To find out at which strain along [001] under uniaxial stress the mean nearest-neighbour distance of HfC (rock salt) equals 2.236 Å to within 0.003 Å, a series of PBEsol calculations was run in the unnamed code. Only the settings -3, -2, -1 and 0 % were available for the runs.

Starting at 0 %, the calculation returns 2.303 Å. It is known that stretching a crystal usually moves its atoms apart. As the current value was too high, this pointed towards -1 %, and that run returned 2.280 Å. A linear estimate from the last two runs puts the target near -2.9 %, so I chose the nearest available setting, -3 %, where the result is 2.234 Å. This is close enough to the target of 2.236 Å, so the search ended after three runs.